Finding a wanted ionisation energy among films with (100) faces

I sought, among 10 films with (100) faces, a crystal with an ionisation energy of 4.68 eV within 0.09 eV. The ionisation energy was computed with LDA in VASP, one candidate at a time. The atomic positions and cell shapes are those obtained by an earlier relaxation with r2SCAN.

The table below gives the band gap for each candidate, as obtained in earlier calculations.

```json
[
  {"candidate": "Sr2TiSnO6(100)", "crystal structure": "I4/m", "film": "11.2 Å", "band gap (eV)": 2.67},
  {"candidate": "Al2Ga3Sb4As(100)", "crystal structure": "Imm2", "film": "8.6 Å", "band gap (eV)": 0.44},
  {"candidate": "MgZn2Te3(100)", "crystal structure": "Imm2", "film": "6.5 Å", "band gap (eV)": 1.77},
  {"candidate": "ScTaO4(100)", "crystal structure": "I-4m2", "film": "5.9 Å", "band gap (eV)": 2.17},
  {"candidate": "SiGe(100)", "crystal structure": "Iba2", "film": "6.8 Å, H-capped", "band gap (eV)": 0.60},
  {"candidate": "GeSiC2(100)", "crystal structure": "P-4m2", "film": "11.0 Å, H-capped", "band gap (eV)": 1.82},
  {"candidate": "Sc2GeTe4(100)", "crystal structure": "I-4m2", "film": "8.7 Å", "band gap (eV)": 0.52},
  {"candidate": "Cd5Te4Se(100)", "crystal structure": "I-4m2", "film": "9.1 Å", "band gap (eV)": 1.18},
  {"candidate": "Si3Sn(100)", "crystal structure": "P2/m", "film": "22.8 Å, H-capped", "band gap (eV)": 0.22},
  {"candidate": "YClO(100)", "crystal structure": "P4/nmm", "film": "9.7 Å", "band gap (eV)": 4.18}
]
```

Earlier results for films with (100) faces show that those with a larger band gap mostly have a higher ionisation energy. I use this to guide the choice of the next candidate.

The search starts with Sr2TiSnO6(100). Its ionisation energy is 6.59 eV. Since the value exceeds the target, the next candidate should have a smaller band gap. I chose Si3Sn(100) (0.22 eV) and obtained 4.42 eV. On a linear estimate, the target corresponds to a band gap of about 0.51 eV. Among the candidates not yet tried, Sc2GeTe4(100) is closest with 0.52 eV. Its result is 5.00 eV. A linear estimate from the last two results places the target near a band gap of 0.35 eV. The closest remaining candidate is Al2Ga3Sb4As(100) (0.44 eV), which gives 4.89 eV. The search therefore ends without a match. Taken together with the rule I followed in choosing candidates, the results so far place the wanted crystal at a band gap between 0.22 eV and 0.44 eV, yet none of the candidates I have not tried falls in that interval. The nearest result came from Al2Ga3Sb4As(100), at 4.89 eV.